Task: find which of 14 crystals with the half-Heusler structure has a Debye temperature of 139.9 K, within 20.0 K. The Debye temperature is calculated for one candidate at a time with PET-OMat-S in UPET. Starting point: mean nearest-neighbour distance per candidate, from earlier calculations.

\begin{tabular}{lr}
\hline
candidate & mean nearest-neighbour distance (Å) \\
\hline
NbFeP & 2.414 \\
VCoSn & 2.513 \\
LiCeBi & 2.979 \\
HfGaAu & 2.713 \\
MnAuSi & 2.602 \\
AlCoCu & 2.393 \\
CeCuBi & 2.934 \\
TmNiAs & 2.613 \\
ZrCoAs & 2.527 \\
VNiSi & 2.368 \\
InAuSn & 2.920 \\
TaFeSb & 2.578 \\
TiNiSi & 2.415 \\
IrMoSi & 2.535 \\
\hline
\end{tabular}

Earlier results for crystals with the half-Heusler structure show that those with a larger mean nearest-neighbour distance mostly have a lower Debye temperature. This guides the choice of candidates.

1. HfGaAu is calculated first and gives 246.9 K.
2. Above target. The next candidate, InAuSn, has a larger mean nearest-neighbour distance of 2.920 Å and returns 143.9 K.

The search ends here with this crystal. Total: two runs.